Which of 10 films with (100) faces that contain antimony has a surface energy of 0.302 J/m², within 0.010 J/m²? Calculations with PET-OMat-S in UPET are run for one candidate at a time. The starting point is the mean nearest-neighbour distance of each candidate, taken from earlier calculations. The table lists them.

```
candidate,crystal structure,film,mean nearest-neighbour distance (Å)
PdBiSb(100),P-1,8.0 Å,2.73
PbSbClO2(100),Cmcm,8.5 Å,2.33
Ga5SbAs2P2(100),I-4m2,6.0 Å,2.45
InPd2Sb(100),Pmn2_1,3.9 Å,2.65
In3SbAsP(100),Imm2,6.5 Å,2.67
AlGa4Sb5(100),Imm2,8.8 Å,2.68
AlGaInSb3(100),Imm2,4.4 Å,2.68
NaZnSb(100),P4/nmm,8.8 Å,2.85
CoSbS(100),Pmn2_1,5.5 Å,2.24
Ga5Sb3As2(100),Imm2,8.4 Å,2.56
```

Earlier results for films with (100) faces that contain antimony show that the mean nearest-neighbour distance and the surface energy mostly move in opposite directions. This trend guides the choice of candidates.

For the first candidate, In3SbAsP(100), the surface energy is 0.447 J/m².

Since the result is too high, a candidate with a larger mean nearest-neighbour distance is chosen. NaZnSb(100) has a mean nearest-neighbour distance of 2.85 Å and gives 0.302 J/m².

This crystal is therefore the one sought, and the search ends.